# ThGa2 (I4_1/amd): setting the volume per atom by biaxial strain in the (001) plane

The task: find the biaxial strain in the (001) plane at which the volume per atom of ThGa2 (I4_1/amd) comes to 21.971 Å³, within 0.040 Å³. The runs use r2SCAN in the unnamed code. Each run must use one of the listed settings. These are -0.8, 0, +0.8 and +1.6 %.

Run one is at 0 %. It yields 22.178 Å³.
We know that stretching a crystal usually gives it more volume. The current value is too high. This points to -0.8 % as the next setting. The result is 21.962 Å³.
That is close enough to 21.971 Å³. The search stops after two runs.